For ZrGe (Pnma), the aim is a shortest interatomic distance of 2.553 Å, within 0.010 Å, by adjusting the pressure. Each run is calculated with r2SCAN in the unnamed code. No settings other than 0, 3, 7, 15, 30 and 50 GPa were accessible to the calculations.

The initial run at 0 GPa yields 2.650 Å. The result is too high, and because pressure usually brings the atoms closer together, the search moves to 15 GPa, where the value is 2.546 Å. The search thus ends after two runs, the target of 2.553 Å being met within the tolerance. Interpolation between the runs puts exactly 2.553 Å at about 13.99 GPa.